Here 15 crystals that contain gallium are checked one at a time for a formation energy of −1.464 eV/atom, to within 0.090 eV/atom, using PBEsol in VASP.

Earlier calculations give the volume per atom for each candidate:

| candidate | volume per atom (Å³) |
|---|---|
| AlGa3In2Sb3As3 (P1) | 27.496 |
| Y5GaN6 (Amm2) | 15.883 |
| Ga5InSb6 (P3m1) | 29.602 |
| ScHfGa4 (Pmma) | 16.826 |
| GaIn2 (Cmcm) | 23.043 |
| GaBSbP3 (P3m1) | 19.226 |
| GaInTe3 (R32) | 29.595 |
| ScGaIn2O6 (P-6m2) | 12.190 |
| Ca2GaSi (Amm2) | 24.334 |
| AlGa2SbAs2 (Imm2) | 24.736 |
| AlGa2As3 (Pm) | 22.792 |
| GaIn3Sb2P2 (Cmm2) | 28.277 |
| Zr2GaAuO6 (Pmm2) | 13.597 |
| GaIn5Sb6 (Cm) | 33.613 |
| Al2Ga4As5P (P3m1) | 22.331 |

The choice is guided by earlier results for crystals that contain gallium. There, crystals with a larger volume per atom mostly had a higher formation energy. For ScGaIn2O6, the first candidate, the calculation gives −2.203 eV/atom. That is below the target. A crystal with a larger volume per atom should help, so GaBSbP3 (19.226 Å³) is next, giving 0.096 eV/atom. Drawing a straight line through the last two results, the target should lie near a volume per atom of 14.452 Å³. The closest remaining candidate is Zr2GaAuO6 (13.597 Å³), which gave −2.211 eV/atom. The linear estimate is a volume per atom of about 15.420 Å³. Y5GaN6, whose volume per atom is 15.883 Å³, comes nearest and gives −1.449 eV/atom. This is the crystal we were looking for, so the search stops here.